Runs with PBE in CP2K 2026.2 are to find the biaxial strain in the (001) plane at which the volume per atom of TiO2 (I4_1/amd) is 11.803 Å³, within 0.010 Å³. Runs are possible only at -1.2, 0, +1.2 and +2.4 %.

The first setting, +2.4 %, gives 11.905 Å³. So far the value is too high. It is known that stretching a crystal usually gives it more volume, so the next run uses 0 % and gives 11.729 Å³. A straight line through the last two runs reaches the target near +1.0 %. The nearest available setting is +1.2 %, which gives 11.806 Å³. That meets the target of 11.803 Å³ within tolerance after three runs. Search complete.